Determination of the biaxial strain in the (100) plane at which PbZrO3 (P4mm) attains a prescribed density

For PbZrO3 (P4mm), the biaxial strain in the (100) plane is sought at which a density of 7.614 g/cm³ is obtained, with a tolerance of 0.020 g/cm³. All runs were carried out with r2SCAN in the unnamed code. Only the settings 0, +1.2, +2.4 and +3.6 % could be sampled in the runs.

The search is started at 0 %, which yields 7.864 g/cm³.
It is known that stretching a crystal usually lowers its density. With the value so far too high, +2.4 % was therefore calculated next, giving 7.621 g/cm³.
This result meets the target within the tolerance. The search was accordingly concluded, two runs having been made in all.